## Screening crystals that contain indium by shear modulus

Which of 11 crystals that contain indium has a shear modulus of 31.8 GPa, within 2.0 GPa? The shear modulus is calculated one candidate at a time with PBEsol in the unnamed code.

The formation energy of each candidate is known from earlier calculations:

| candidate | structure | formation energy (eV/atom) |
|---|---|---|
| Li3InCo2O6 | C2/m | -1.56 |
| ScGa4In3O12 | C2/m | -2.03 |
| Al3GaIn2P6 | P3m1 | -0.39 |
| AlGa3InN5 | R3m | -0.58 |
| In2Rh | antifluorite | -0.29 |
| Al3GaInP5 | R3m | -0.45 |
| Sc3Ga4InO12 | C2/m | -2.52 |
| GaIn3Sb3N | Pmm2 | 0.14 |
| MgIn4CdO8 | F-43m | -1.71 |
| Ga2InAsP2 | Imm2 | -0.30 |
| InCuSe2 | P3m1 | -0.35 |

Earlier results for crystals that contain indium show that those with a higher formation energy mostly have a lower shear modulus. This guides the choice.

The search begins with Ga2InAsP2. The calculated shear modulus is 41.5 GPa. This is too high. A crystal with a higher formation energy is next: GaIn3Sb3N, with 0.14 eV/atom. It gives 18.7 GPa. A straight line through the last two results puts the target at a formation energy of about -0.11 eV/atom. Of those left, In2Rh is nearest, with -0.29 eV/atom. It gives 31.5 GPa. The result for In2Rh, 31.5 GPa, lies within tolerance of the target. The search ends here.